Screening crystals with the cubic perovskite structure for a target elastic constant C12

Among 9 crystals with the cubic perovskite structure, one with an elastic constant C12 within 2.0 GPa of 93.7 GPa is sought. Calculations are performed with MACE-MPA-0+D3(BJ) in MACE 0.3.16 for a single candidate at a time. The table below lists the mean nearest-neighbour distance of the candidates, taken from earlier calculations.

| candidate | mean nearest-neighbour distance (Å) |
|---|---|
| BaTiO3 | 2.17 |
| YAlO3 | 2.00 |
| LaGaO3 | 2.10 |
| SrZrO3 | 2.26 |
| TlPbI3 | 3.36 |
| PbZrO3 | 2.27 |
| CaTiO3 | 2.09 |
| GaBiO3 | 2.10 |
| MgTiO3 | 2.07 |

Earlier results for crystals with the cubic perovskite structure show that those with a larger mean nearest-neighbour distance mostly have a lower elastic constant C12. This guides the choice of candidates.

For BaTiO3, the first candidate, the elastic constant C12 comes out as 118.2 GPa. The value is above the target. A larger mean nearest-neighbour distance is therefore sought, and PbZrO3 (2.27 Å) is calculated next, giving 93.4 GPa. This crystal therefore meets the target of 93.7 GPa, and the search concludes after two runs.